PBEsol calculations in CP2K are used to identify, among 16 crystals of four elements, a crystal whose density equals 6.027 g/cm³ within 0.300 g/cm³. One candidate is calculated at a time.

For every candidate, the mean atomic mass is already available and is listed below.

| candidate | mean atomic mass (u) |
|---|---|
| TiNi3Ru3W (Pmm2) | 89 |
| Hf2Si3Ge3C2 (R3m) | 68 |
| Lu3GeN3O2 (Fmm2) | 75 |
| HfGa2MoO8 (Cm) | 45 |
| SnPb2Te2Se (P-3m1) | 145 |
| NaLaTa2O6 (Fm-3m) | 62 |
| CdHgAsI (R3m) | 129 |
| ScGaCu2O4 (P-3m1) | 38 |
| Ba2HfTiO6 (P4/mmm) | 60 |
| TaNbCN (Pmm2) | 75 |
| TlGe2SbN4 (I-4) | 66 |
| Pb4TeSe2S (C2/m) | 143 |
| Sr2ZrTiO6 (P4/mmm) | 41 |
| SrTi2GeO6 (P4/mmm) | 35 |
| NbCuBr2F (P2/m) | 67 |
| Sc2AlGaO6 (R3) | 28 |

Among crystals of four elements, a higher density has mostly been found together with a higher mean atomic mass in earlier work. The selection is guided accordingly.

A value of 6.377 g/cm³ is obtained for CdHgAsI, the first candidate. As the result is too high, TiNi3Ru3W is calculated next, its mean atomic mass of 89 u being lower. It yields 11.599 g/cm³. The value obtained for TiNi3Ru3W does not follow the expected trend, suggesting that factors other than mean atomic mass play a role. Further candidates are calculated. A lower mean atomic mass is sought next because the value is too high, and Sc2AlGaO6, with a mean atomic mass of 28 u, gives 4.561 g/cm³. A straight line through the last two results places the target at a mean atomic mass of about 41 u. Of the remaining candidates, Sr2ZrTiO6 (41 u) lies closest and gives 5.169 g/cm³. Taking a straight line through the preceding two results, a mean atomic mass near 59 u is predicted. Among the remaining crystals, Ba2HfTiO6 (60 u) is nearest and yields 7.296 g/cm³. From a straight line through the two most recent results, a mean atomic mass of about 49 u is expected to meet the target. HfGa2MoO8 (45 u) comes closest among those left and gives 5.902 g/cm³. This crystal is therefore the one sought, and the search was ended after six runs.